**Finding the strain along [100] under uniaxial stress that gives HfTiSi4 (Amm2) a chosen volume per atom**

Using GPAW 26.7.0 with revPBE, we search for the strain along [100] under uniaxial stress at which HfTiSi4 (Amm2) reaches a volume per atom of 15.779 Å³, within 0.007 Å³. Calculations are available only at the following settings: -0.75, 0, +0.75 and +1.5 %.

Our starting point is 0 %, which gives 15.677 Å³. The value so far is too low. Since stretching a crystal usually gives it more volume, the next setting should lie on the side this indicates, so we try +1.5 %. It gives 15.776 Å³. With this, the target of 15.779 Å³ is met within the tolerance, and the search is complete.